Setting the band gap of ZrGeO4 (Cmmm) by pressure

Objective: find the pressure at which the band gap of ZrGeO4 (Cmmm) reaches 1.450 eV, within 0.005 eV. Method: PBEsol calculations in Quantum ESPRESSO 7.5. Runs are available only at the following settings: 0, 1.5, 3, 4.5 and 6 GPa.

The search starts at 0 GPa, which gives 1.372 eV. The first run used an end setting of the range and the result was too low. Only settings on one side remain. The next run uses 1.5 GPa, which gives 1.399 eV.

The last two runs, joined by a straight line, give an estimate of about 4.3 GPa. The next run is at 4.5 GPa, the nearest setting available, and gives 1.449 eV. The result meets the target of 1.450 eV within tolerance. The search ends after three runs.

The following table records each run described above, in the order performed.

```
pressure (GPa)  band gap (eV)
0                       1.372
1.5                     1.399
4.5                     1.449
```